## How to find the strain along [110] under uniaxial stress that gives RbCl (CsCl type) a wanted mean nearest-neighbour distance

At which strain along [110] under uniaxial stress does the mean nearest-neighbour distance of RbCl (CsCl type) reach 3.3321 Å, within 0.0020 Å? We answer this with calculations using PBEsol in GPAW. Runs are available at 0, +1.2, +2.4 and +3.6 % and at no other settings.

Our starting point is +3.6 %, which gives 3.3217 Å. The value from the first run, made at the end of the range, is too low. The remaining settings all lie on one side, so +2.4 % comes next. It yields 3.3333 Å. This lies within the tolerance, so we are done. An interpolation between the runs puts the exact target of 3.3321 Å at about +2.52 %.